This entry records a search for the number of layers at which GeS (Pnma) attains an electron affinity of 3.818 eV to within 0.010 eV, using LDA in GPAW. The crystal structures used here had been relaxed beforehand with rVV10. For this question the available runs cover 1, 2, 3 and 4 layers only.

The search begins at 4 layers, where the result is 3.861 eV.

Too high at the extreme setting, so the next run moves inward. At 2 layers the result is 3.750 eV.

The target lies between the results at 2 layers and 4 layers, so the next run is at 3 layers, between the two, and gives 3.817 eV.

This meets the target: at 3 layers the value is 3.817 eV, found after three runs.